Which of 12 crystals of four elements had a band gap of 1.233 eV, within 0.100 eV? We calculated one candidate after another with PBE in GPAW 26.7.0. The geometries used here came from an earlier relaxation with PBEsol.

The mean atomic mass was already known for each candidate and is listed below.

```
candidate    structure  mean atomic mass (u)
AlInAsP             Cc                 61.92
Al2In4As3P3       Pmm2                 69.24
Sr2ZrSnO6         P4/m                 48.12
Y6ScAlN8          P2/m                 44.84
AlGa4InSb6          R3                 95.94
Zn4SiGeO8         P3m1                 35.02
BaGeP2O8          C2/m                 33.33
ZrHf2TiO8        P-4m2                 52.01
HfCoPt2Si4          Pm                 92.49
CdGePbSe4          I-4                101.16
MgFeCuMo          P4mm                 59.91
Lu2CoPtC2         Pmmm                104.66
```

For crystals of four elements, a higher mean atomic mass had mostly come with a smaller band gap in earlier results, so the search followed that trend.

The first candidate was HfCoPt2Si4, with a band gap of 0.000 eV. Too low: the next choice was AlInAsP, whose mean atomic mass was lower at 61.92 u. The result was 1.290 eV. This was the crystal the search had been looking for, found after two runs.